Calculations with LDA in SIESTA 5.4.2 were used to determine the thickness of a film with (11-20) faces at which GaAlAs2 (R3m) attains an ionisation energy of 5.314 eV, within 0.006 eV. All calculations were performed on structures relaxed beforehand with PBEsol. Only the settings 4, 6, 8 and 10.1 Å are accessible in the present set of runs.

The first run, at 10.1 Å, gives 5.266 eV. 6 Å was tried next, because the first run, made at the end of the range of settings, gave a value that was too low and left candidates on one side only. It gave 5.325 eV. Between 6 Å and 10.1 Å the result crosses the target. At 8 Å, the next run gives 5.311 eV. The result agrees with the target of 5.314 eV within the tolerance, so the search stopped here.